Matching a wanted volume per atom within crystals that contain lanthanum

This section describes a search over 13 crystals that contain lanthanum. The target is a volume per atom of 18.32 Å³, with a tolerance of 0.70 Å³, and each volume per atom is computed with PET-MAD-S 1.6 in UPET, one candidate at a time.

Each candidate's mean atomic mass is already available and is shown in the table.

| candidate | structure | mean atomic mass (u) |
|---|---|---|
| La2YScO6 | Amm2 | 51 |
| La3AgIr8 | R3m | 172 |
| La2TiMoN4 | P-6m2 | 60 |
| Cs2LiLaCl6 | Fm-3m | 62 |
| La5SbN4 | C2/m | 87 |
| SrLaCd4 | F-43m | 113 |
| LaAg | CsCl type | 123 |
| LaTe | CsCl type | 133 |
| La2ZnP2Te | P-6m2 | 89 |
| LaGaO3 | Pnma | 51 |
| LaAlHg2 | Heusler | 142 |
| La4LuSc3O12 | P-1 | 53 |
| La2O3 | R-3 | 65 |

In crystals that contain lanthanum, as earlier results show, the volume per atom is mostly larger when the mean atomic mass is higher. This served as our guide in the search. For La5SbN4, the first candidate, the calculated volume per atom is 22.20 Å³. To bring the value down, we take La2O3, which has a lower mean atomic mass (65 u). This gives 18.77 Å³. That matches the target of 18.32 Å³, and the search stops after two runs.